**Minimum optical phonon frequency among crystals that contain indium**

Among 14 crystals that contain indium, the one sought has a minimum optical phonon frequency of 112.22 cm⁻¹, allowing 4.00 cm⁻¹. Its minimum optical phonon frequency is obtained candidate by candidate with PET-OMat-S in UPET. Earlier calculations give the bulk modulus of each candidate, as listed below.

```
candidate   structure  bulk modulus (GPa)
LiCe2ZnIn2      P-6m2                48.1
Sc4In3N7           Cm               179.8
In2Cu2Te3S         C2                47.0
GaIn2B2P5         R3m                79.5
In2NiO4        spinel               136.8
In2Co3           R-3m                98.6
In4Sb3P          Amm2                40.9
InCoAgSb       Pmn2_1                66.2
InMo4Se8        F-43m                68.7
GaIn2SbN2        Imm2                84.8
InAlN2           P3m1               147.7
InCuO2           R-3m               117.7
AlGa2In3P6         C2                68.3
Al2Ga3InN6         R3               165.0
```

The choice is guided by earlier results for crystals that contain indium: those with a higher bulk modulus mostly have a higher minimum optical phonon frequency.

LiCe2ZnIn2 comes first. Its minimum optical phonon frequency is 53.15 cm⁻¹. The value is below the target. A candidate with a higher bulk modulus, InCuO2 at 117.7 GPa, gives 125.90 cm⁻¹. The last two points, taken on a straight line, suggest a bulk modulus of about 104.6 GPa. The best remaining match is In2Co3, with 98.6 GPa, and its result is 70.62 cm⁻¹. Search outcome: based on the results so far and the rule that guided the search, the wanted crystal should have a bulk modulus between 98.6 GPa and 117.7 GPa. None of the untried candidates falls in that range. The closest result was that of InCuO2, at 125.90 cm⁻¹.